# Point defects in crystals that contain arsenic screened by change in volume per atom

We search 12 point defects in crystals that contain arsenic for a crystal whose change in volume per atom is -2.573 % to within 0.200 %. Each candidate is calculated separately with SevenNet-0, using SevenNet 0.13.0.

The distance to the site's neighbours of each candidate is known from earlier calculations and is listed in the table below.

```
candidate,crystal structure,defect,mean distance to neighbours (Å)
RbZn4As3,P4/mmm,25% Ga,2.6332
Ta2Nb2AsP3,C2,8.33% Si,2.6093
Al4Ga2As5P,P3m1,12.5% Hg,2.6024
Ti2NbAs2C,P3m1,"Mn-doped, cell of 24 atoms",2.4319
Al4GaInAs2P4,C2,"S-doped, cell of 36 atoms",2.4723
Al2Ga2InAs5,R3m,"Sn-doped, cell of 30 atoms",2.6890
Al4SbAsP2,R3m,"Ge-doped, cell of 32 atoms",2.4699
Al5SbAs3P,R3m,"C-doped, cell of 40 atoms",2.0358
NiAsSe,P2_13,"Ge-doped, cell of 24 atoms",2.4621
Ge3As4,I-43d,"Ce-doped, cell of 28 atoms",2.8600
SrMg2As2,P-3m1,"Sb-doped, −3% biaxial strain in the (0001) plane, cell of 30 atoms",2.8719
InAs,wurtzite,"C-doped, cell of 36 atoms",2.2453
```

For point defects in crystals that contain arsenic, earlier results suggest that the change in volume per atom is mostly larger where the distance to the site's neighbours is larger. We use this as a guide.

First, Ge-doped Al4SbAsP2 is calculated, with a result of 0.921 %. The result lies above the target, so we pick C-doped Al5SbAs3P, whose distance to the site's neighbours of 2.0358 Å is smaller. Its result is -2.889 %. Because the last result is too low, the next choice is C-doped InAs, a crystal with a larger distance to the site's neighbours (2.2453 Å). It gives -2.588 %. This matches the target of -2.573 % within the tolerance, so this crystal is the one we were looking for, found after three runs.